**A search among crystals of space group Cm for a prescribed band gap**

The question addressed is which of 9 crystals of space group Cm reaches a band gap of 1.0 eV, within 0.1 eV. The band gap is obtained candidate by candidate from HSE06 calculations in VASP. The crystal structures used in these calculations had previously been relaxed with r2SCAN. The candidates are listed below together with their mean atomic mass, which is known beforehand.

| candidate | mean atomic mass (u) |
|---|---|
| MgZnHg6Se2S6 | 102.72 |
| MgZrS3 | 42.34 |
| AlGa5As2P4 | 54.11 |
| Mg3Be2CdTe6 | 80.75 |
| YScO3 | 36.37 |
| In5Sb2P3 | 91.05 |
| ZnHg3Se4 | 122.88 |
| Si6Ge2Sn3C | 56.83 |
| Sc3AlIn3N7 | 43.17 |

Since earlier results for crystals of space group Cm show a smaller band gap mostly where the mean atomic mass is higher, the candidates are chosen with this in view.

1. ZnHg3Se4 is calculated first. Its band gap is 0.4 eV.
2. The value is below the target. A lower mean atomic mass is therefore sought, and MgZnHg6Se2S6 (102.72 u) is calculated next, giving 1.0 eV.

It is thus the crystal that was sought, and the search ends here.